At what strain along [0001] under uniaxial stress does the volume per atom of Hf2NbN3 (P-3m1) come to 11.17 Å³, within 0.01 Å³? To answer this, we ran calculations with PBEsol in VASP at a sequence of settings. The set of settings we were able to run comprises 0, +1.5, +3 and +4.5 % and nothing else.

The first run, at 0 %, gave 11.05 Å³. The value obtained so far was too low, and since stretching a crystal usually gives it more volume, the search moved to +3 %, which gave 11.17 Å³. That is close enough to the target of 11.17 Å³, and no further runs were needed.